At which biaxial strain in the (0001) plane does the mean nearest-neighbour distance of ZnO (wurtzite) reach 1.9638 Å, within 0.0007 Å? Calculations with PET-MAD-S 1.6 in UPET 0.3.1 answer this. Runs can be made at -2.25, -1.5, -0.75 and 0 % only.

A first calculation at 0 % yields 1.9692 Å.
The last result was too high. In general, stretching a crystal usually moves its atoms apart. This led to -0.75 % as the next setting, with a result of 1.9643 Å.
The value is within the tolerance of the target, so the search stopped.